For Ga2TeSe (P6_3mc), we searched for the biaxial strain in the (0001) plane that brings the strain normal to the plane to 0.823 %, allowing a deviation of 0.200 %, using r2SCAN+rVV10 as implemented in the unnamed code. Runs are available at -3, -1.5, +1.5 and +3 % and at no other settings.

At +1.5 %, the starting point, the result is -0.883 %. The value so far is too low. Since a crystal that is stretched in a plane usually gets thinner across it, the next run moved to -1.5 %, which gave 0.839 %. This is close enough to 0.823 % to satisfy the tolerance, and the search stops at this point.